Here the task is to find, among 14 crystals that contain aluminium, a crystal with a formation energy of -0.3953 eV/atom, within 0.0900 eV/atom. The formation energy is calculated in VASP 6.6.1 with r2SCAN, candidate by candidate. Earlier calculations give the mean nearest-neighbour distance of each candidate, as listed below.

\begin{tabular}{lr}
\hline
candidate & mean nearest-neighbour distance (Å) \\
\hline
Hf3TiAl2C2 (P-3m1) & 2.3984 \\
Al6NiCu2Ru3 (Cmmm) & 2.5401 \\
Mg3ScAl3In2O12 (Cm) & 1.9342 \\
Sc2Al3InCd3O12 (Cm) & 1.9798 \\
Li4AlGa3O8 (P1) & 1.8525 \\
Al2GaB3Sb6 (P3m1) & 2.4110 \\
Al3P2N (Pm) & 2.0914 \\
BaAlSn (P-6m2) & 3.0343 \\
AlIn4As5 (R3m) & 2.5827 \\
YSc2AlN4 (Cmmm) & 2.2064 \\
Al5AuS8 (F-43m) & 2.3413 \\
Al4GaB3P8 (Cm) & 2.1232 \\
TiAlRhRu (P4mm) & 2.6088 \\
Al2Co4SiGe3 (Cm) & 2.3380 \\
\hline
\end{tabular}

Earlier results for crystals that contain aluminium show that those with a larger mean nearest-neighbour distance mostly have a higher formation energy. This relation guides the choice among the candidates. The calculation for the first candidate, Al5AuS8, yields -1.0947 eV/atom. This is too low, so a crystal with a larger mean nearest-neighbour distance comes next: AlIn4As5, with a mean nearest-neighbour distance of 2.5827 Å. It gives -0.4204 eV/atom. It is thus the crystal that was looked for.